There are 10 point defects in crystals that contain selenium to choose from. We look for one with a maximum gap near the Fermi level of 2.24 eV, within 0.06 eV. The maximum gap near the Fermi level is calculated with HSE06 in VASP, one candidate at a time.

We start from known values. The table shows the change in volume per atom of each candidate, taken from earlier calculations.

| candidate | crystal structure | defect | change in volume (%) |
|---|---|---|---|
| Ga2CuAgTe2Se2 | C2 | 10% Zn | −0.556 |
| InCuSe2 | I-42d | Pd-doped, cell of 32 atoms | −2.164 |
| MgSe | wurtzite | I-doped, cell of 72 atoms | 1.577 |
| Ag2HgSiTe2Se2 | C2 | Cu-doped, cell of 32 atoms | −2.149 |
| BeSe | zinc blende | 12.5% I | 4.574 |
| CdSe | wurtzite | 12.5% Be | −6.194 |
| AlCdAsSe | R3m | Hg-doped, cell of 28 atoms | 1.795 |
| Mo3Se4 | R-3 | Te-doped, cell of 28 atoms | 0.497 |
| InAgSe2 | I-42d | Hg-doped, cell of 40 atoms | −0.243 |
| PbSe | rock salt | 6.25% Na | −1.040 |

Among point defects in crystals that contain selenium, a larger change in volume per atom mostly goes with a larger maximum gap near the Fermi level. This is known from earlier results. It guides the choice of candidates. The first calculation is for CdSe with 12.5% Be. It gives 1.77 eV. The result is below the target. The next candidate should have a larger change in volume per atom. We take Pd-doped InCuSe2, whose change in volume per atom is −2.164 %. It gives 0.36 eV. Against the rule of thumb, Pd-doped InCuSe2 moved the result away from the target. So the change in volume per atom does not explain everything. The search continues. We are below the target. Next is BeSe with 12.5% I, with a larger change in volume per atom of 4.574 %. Its result is 2.21 eV. The tolerance is met. We have found the crystal we were looking for.